The search covers 13 gold-doped crystals and seeks a change in volume per atom of 1.84 %, within 0.10 %. Each step is one PBEsol calculation in VASP.

Known distances to the site's neighbours of the candidates, from earlier calculations:

| candidate | crystal structure | defect | mean distance to neighbours (Å) |
|---|---|---|---|
| ZrNi5 | F-43m | Au-doped, cell of 24 atoms | 2.81 |
| Mg4ZnO5 | R-3m | Au-doped, cell of 40 atoms | 2.29 |
| AgSbO3 | Fd-3m | Au-doped, cell of 40 atoms | 2.54 |
| MgFe2SnO6 | R3 | Au-doped, cell of 40 atoms | 2.23 |
| GaN | zinc blende | Au-doped, cell of 32 atoms | 2.16 |
| HfCoPt6 | P4/mmm | Au-doped, cell of 32 atoms | 2.80 |
| MgZnSnSe4 | I-4 | Au-doped, cell of 35 atoms | 2.55 |
| AgW4 | I4/mmm | Au-doped, cell of 25 atoms | 2.96 |
| TiAg | P4/nmm | Au-doped, cell of 32 atoms | 2.88 |
| Ba2CuHgO4 | P4/mmm | Au-doped, cell of 32 atoms | 2.02 |
| Rb2Pd3Se4 | Fddd | Au-doped, cell of 36 atoms | 2.57 |
| CuPt | R-3m | Au-doped, cell of 32 atoms | 2.69 |
| Sr2AgPtAs2 | P-6m2 | Au-doped, cell of 24 atoms | 2.51 |

Since earlier results for gold-doped crystals mostly pair a larger distance to the site's neighbours with a smaller change in volume per atom, the search is guided by the distance to the site's neighbours. Starting with Au-doped AgW4, the calculation gives 0.08 %. The result is below the target. A smaller distance to the site's neighbours is needed, so Au-doped Sr2AgPtAs2 (2.51 Å) comes next and gives 0.00 %. Here the rule of thumb fails: Au-doped Sr2AgPtAs2 moved the result away from the target. Distance to the site's neighbours is not the whole story. The search goes on. To raise the result, the next crystal has a smaller distance to the site's neighbours: Au-doped Ba2CuHgO4, 2.02 Å, giving 3.04 %. By a straight line through the last two points, the target lies near a distance to the site's neighbours of 2.21 Å. Au-doped MgFe2SnO6, with 2.23 Å, comes closest and gives 1.85 %. The target of 1.84 % is met by Au-doped MgFe2SnO6, at 1.85 %.